For Si (Cmcm), the biaxial strain in the (100) plane was sought at which the minimum direct gap equals 0.41 eV to within 0.01 eV, using GPAW with PBEsol. Calculations are available only at -3, -1.5, 0, +1.5 and +3 %.

At 0 %, the first calculation yielded 0.49 eV. The value exceeds the target, and with a single point the direction of change is unknown. A second calculation at -1.5 % gave 0.41 eV. The target of 0.41 eV is thereby met within the tolerance, and the search was stopped.